### Which uniaxial strain along z brings AlN (wurtzite) to the wanted band gap

The question was at which uniaxial strain along z the band gap of AlN (wurtzite) reaches 3.96 eV, within 0.01 eV. I answered it with PBE calculations in the unnamed code. The setup allows runs at 0, +0.6, +1.2, +1.8 and +3 %, but not at any other setting.

The first run, at +1.2 %, gave 3.99 eV. The value was above the target, so I added a run at 0 % to see the direction. That gave 4.03 eV.

The last two runs, joined by a straight line, point to roughly +2.10 %. I used +1.8 %, the closest available, and it gave 3.96 eV. This lands close enough to the target of 3.96 eV, and the search ended after three runs.